Task: find the biaxial strain in the (100) plane that gives LiMgN (Pnma) a maximum zone-centre phonon frequency without LO shift of 650 cm⁻¹, within 3 cm⁻¹. The answer comes from PBEsol calculations done in VASP 6.6.1. A run can be set up at -4.5, -3, -1.5 and 0 %, but not at any other setting.

The first run, at 0 %, gives 610 cm⁻¹. The result of the first run, taken at an end of the available settings, is too low. This leaves the settings on one side only. With -3 %, the calculation gives 652 cm⁻¹. This is within the tolerance. The search is complete.